Locating a desired effective electron mass among crystals that contain nitrogen

Here the aim was an effective electron mass of 0.620 mₑ, within 0.020 mₑ, among 11 crystals that contain nitrogen. Each candidate was calculated in turn at the PBEsol level in GPAW. The crystal structures used here had previously been relaxed with LDA. The minimum direct gap of each candidate, known from earlier calculations, is listed in the following table.

| candidate | structure | minimum direct gap (eV) |
|---|---|---|
| ScInN2 | P3m1 | 1.15 |
| Y6ScInN8 | C2/m | 0.66 |
| Ge4SN4O | Cm | 2.81 |
| H4NF | P6_3mc | 6.86 |
| InBN2 | P3m1 | 0.37 |
| RbKH4N2 | Pm | 2.31 |
| YScGaN3 | Imm2 | 1.54 |
| YScInN3 | Imm2 | 1.46 |
| ScInN2 | R-3m | 2.75 |
| YScAl2N4 | P2/m | 0.55 |
| Si2N2O | Cmc2_1 | 5.24 |

The choice of the next candidate was based on earlier results for crystals that contain nitrogen, in which a larger minimum direct gap mostly accompanies a larger effective electron mass.

For InBN2, the first candidate, the calculated effective electron mass is 0.143 mₑ. Next, Si2N2O was chosen for its larger minimum direct gap of 5.24 eV, since the previous value was too low. It yields 0.630 mₑ. Since its value matches the target of 0.620 mₑ within the tolerance, this crystal is the one that was looked for.